Mean nearest-neighbour distance of AuBr (P4_2/ncm) as a function of number of layers

This section records a search for the number of layers at which the mean nearest-neighbour distance of AuBr (P4_2/ncm) equals 2.4885 Å to within 0.0003 Å. All runs used PBE+D3(BJ) in VASP. Only the settings 1, 2, 3 and 4 layers are open to calculation here.

The first run, at 1 layer, gives 2.4979 Å. My first run used a setting at one end of the range, and its value came out too high. That leaves only the settings on one side, so I ran 2 layers next. It gives 2.4905 Å.

The change went the right way but fell short. Going further, to 3 layers, gives 2.4884 Å. The result meets the target of 2.4885 Å within the tolerance, so the search ends after three runs.